# How the pressure must be set to reach the wanted lattice parameter c in Si2GeN4 (Pm)

Task: determine the pressure for which the lattice parameter c of Si2GeN4 (Pm) equals 7.892 Å to within 0.010 Å, using GFN1-xTB calculations in tblite 0.8.0. Restrict the search to 0, 5, 10 and 15 GPa, since these are the only settings at which runs can be carried out.

At 0 GPa the result is 7.997 Å. At present the value is too high. It is known that pressure usually shortens the lattice parameters, so the search moves to 5 GPa. This gives 7.931 Å.

Linearly, the target would lie at about 8.0 GPa. The closest setting available is 10 GPa. It gives 7.863 Å. Between the neighbouring settings 5 GPa and 10 GPa the result passes 7.892 Å, but neither comes within the tolerance. The best available is 10 GPa, giving 7.863 Å. Drawing a straight line between the two results, the target would be reached at about 7.9 GPa.